We want to find the biaxial strain in the (001) plane at which Zn2TeS (P-4m2) has a volume per atom of 23.920 Å³, within 0.030 Å³. The runs are done with PBEsol in Quantum ESPRESSO 7.5. Keep in mind that calculations are available only at 0, +1.2, +2.4 and +3.6 %, so the answer has to be one of these settings.

The first run, at 0 %, gives 23.340 Å³.

So far the result is too low. Recall that stretching a crystal usually gives it more volume. Following that, we try +1.2 % next and obtain 23.557 Å³.

A straight line through the last two runs reaches the target at about +3.2 %. The nearest available setting is +3.6 %, which gives 23.941 Å³.

This is within the tolerance, so the search stops here.